A search by formation energy among crystals that contain vanadium

The task: among 10 crystals that contain vanadium, find a crystal with a formation energy of −1.1096 eV/atom, within 0.0700 eV/atom. SIESTA with vdW-DF-C09 calculates one candidate after another. The table below lists the volume per atom of every candidate, taken from earlier calculations.

| candidate | structure | volume per atom (Å³) |
|---|---|---|
| VCrS4 | P-6m2 | 15.93 |
| NbV2RuO8 | C2/m | 10.27 |
| V2CuHO6 | R3 | 9.13 |
| VRh3 | Cu3Au type | 13.35 |
| NbVC | P3m1 | 12.33 |
| HfV3N4 | Cmmm | 9.41 |
| Li2VSbO6 | R-3 | 9.93 |
| LuVS4 | I4_1/amd | 22.54 |
| VGaO4 | Cmmm | 9.96 |
| KV2HO6 | R3 | 12.29 |

Among crystals that contain vanadium, a larger volume per atom mostly goes with a higher formation energy, as earlier results show. The search uses this to choose its candidates.

The search starts with Li2VSbO6, whose formation energy comes out as −2.0894 eV/atom.

A larger volume per atom should raise the value, so we try VCrS4 (15.93 Å³) and find −1.0685 eV/atom.

That matches the target of −1.1096 eV/atom, and the search stops after two runs.